At what shear strain between [001] and [110] does the Fermi velocity of AlNi (CsCl type) reach 7.23 ×10⁵ m/s, within 0.01 ×10⁵ m/s? Calculations with r2SCAN in the unnamed code were used to find out. Calculations are available only at the following settings: 0, +2.25, +4.5 and +6.75 %.

Starting from 0 %, the first result is 7.10 ×10⁵ m/s.

The first run sat at one end of the available settings and its value came out too low. That leaves only the settings on one side, so the next run uses +2.25 %, which gives 7.12 ×10⁵ m/s.

Still short of the target, though in the right direction. A run further along, at +4.5 %, yields 7.17 ×10⁵ m/s.

A straight line through the last two runs reaches the target at about +7.2 %. The nearest available setting is +6.75 %, which gives 7.24 ×10⁵ m/s.

That is close enough to the target of 7.23 ×10⁵ m/s, and the search ends.